### Picking out one of the crystals of space group I-4m2 that contain silicon by its elastic constant C44

Here we search 11 crystals of space group I-4m2 that contain silicon for one whose elastic constant C44 comes to 90 GPa within 5 GPa. Calculations with PET-OMAD-S in UPET are run for one candidate at a time.

We begin with what earlier calculations tell us: the volume per atom of every candidate, shown in the table below.

| candidate | volume per atom (Å³) |
|---|---|
| Si4SnC5 | 11.3 |
| TiNiRuSi2 | 13.7 |
| Si4GeSn | 22.5 |
| NbWMo2Si8 | 13.6 |
| Si3GeC2 | 13.2 |
| Si2GeSn3 | 27.2 |
| HfPdRuSi2 | 15.1 |
| TiWMo2Si8 | 13.4 |
| VWMo2Si8 | 13.1 |
| Si2Ge3Pb | 24.3 |
| TaWMo2Si8 | 13.6 |

A useful guide here comes from earlier results for crystals of space group I-4m2 that contain silicon. In these, a larger volume per atom is mostly found together with a lower elastic constant C44, and we chose candidates accordingly.

Our first choice is VWMo2Si8, with a calculated elastic constant C44 of 166 GPa. That is too high. The next candidate should have a larger volume per atom, so we choose Si2Ge3Pb, with 24.3 Å³, and obtain 31 GPa. We need to bring the value up, so the next crystal should have a smaller volume per atom. We pick HfPdRuSi2 (15.1 Å³) and get 93 GPa. This is the crystal we were looking for, so the search ends here after three runs.